## A target ionisation energy among films that contain titanium

For 10 films that contain titanium, the ionisation energy is calculated with LDA in VASP, candidate by candidate, until one reaches 6.626 eV within 0.070 eV.

Values of the mean nearest-neighbour distance, known from earlier calculations, are available for every candidate:

\begin{tabular}{lrrr}
\hline
candidate & crystal structure & film & mean nearest-neighbour distance (Å) \\
\hline
MgTi2O5(001) & Cmcm & 4.9 Å & 1.801 \\
Sr2HfTiO6(100) & I4/m & 11.1 Å & 2.027 \\
TiZnMoO6(010) & Cm & 5.5 Å & 1.812 \\
Ti2Ni2SiGe(100) & Pmn2\_1 & 3.6 Å & 2.305 \\
TiO2(100) & Pbcn & 4.5 Å & 1.781 \\
ZrTiO4(100) & I-4m2 & 5.8 Å & 1.884 \\
Hf3Ti2O10(100) & – & 9 Å, Ti at the surface & 1.962 \\
Sr2TiSnO6(100) & I4/m & 11.1 Å & 2.032 \\
HfTiO4(100) & P-42\_1m & 7.0 Å & 1.895 \\
TiSnO4(100) & I-4m2 & 7.6 Å & 1.903 \\
\hline
\end{tabular}

Among films that contain titanium, a larger mean nearest-neighbour distance mostly goes with a lower ionisation energy, according to earlier results. This guides the choice of candidates.

Calculation of ZrTiO4(100) comes first and gives 6.919 eV.

Since the value is above the target, a crystal with a larger mean nearest-neighbour distance is chosen next. This is TiSnO4(100), at 1.903 Å, and it gives 7.402 eV.

The result for TiSnO4(100) moved away from the target, against the rule of thumb, so mean nearest-neighbour distance is not all that counts. The search continues. Since the value is above the target, a crystal with a larger mean nearest-neighbour distance is chosen next. This is Sr2HfTiO6(100), at 2.027 Å, and it gives 6.577 eV.

That is within the tolerance, which ends the search with this crystal.